Goal of this search: a minimum direct gap of 1.321 eV for GaP (wurtzite), with a tolerance of 0.010 eV. The setting varied is strain along [11-20] under uniaxial stress. Calculations use PBE in Quantum ESPRESSO. The structures were relaxed beforehand with PBEsol, a different method. We may pick from -1, -0.5, 0, +0.5 and +1 %. No other setting can be run.

The first run, at +1 %, gives 1.289 eV. The first run used the setting at one end of the range. Its result was too low. Only settings on one side remain, so +0.5 % comes next. It gives 1.341 eV. At this point the search stops. Neither +0.5 % nor +1 % is within the tolerance, although 1.321 eV lies between their results. The two are neighbours. Closest is +0.5 %, with 1.341 eV. Interpolating linearly gives about +0.69 % for the target.